# Selection among crystals that contain mercury by Debye temperature

The task is to find, among 14 crystals that contain mercury, one with a Debye temperature within 6.0 K of 251.2 K. Each candidate requires a separate PBEsol calculation in VASP.

Known mean atomic mass of the candidates:

```
candidate	mean atomic mass (u)
BaHgO2 (R-3m)	92
CsHgBr3 (cubic perovskite)	115
ZnHg3Te4 (P-43m)	147
Ba2HgTeO6 (Fm-3m)	70
TlAgHg2Te4 (I-42m)	153
ZnHg3Se2S2 (P3m1)	111
Hg2TeSe (R3m)	152
Mg3HgTe2S2 (P3m1)	74
CaMg2Hg3O6 (C2/m)	66
Zr3Hg (Pm-3n)	119
LiHgAs (half-Heusler)	94
Hg2TeSe (P-4m2)	152
CdHg3S4 (Cm)	105
Tl2HgSiTe4 (I-42m)	143
```

The choice is guided by earlier results for crystals that contain mercury, in which a higher mean atomic mass was mostly accompanied by a lower Debye temperature.

The first run, on CdHg3S4, yields 174.4 K.

The value is below the target, which calls for a lower mean atomic mass. CaMg2Hg3O6, at 66 u, gives 251.9 K.

The tolerance is met, and this crystal is the one looked for. The search took two runs.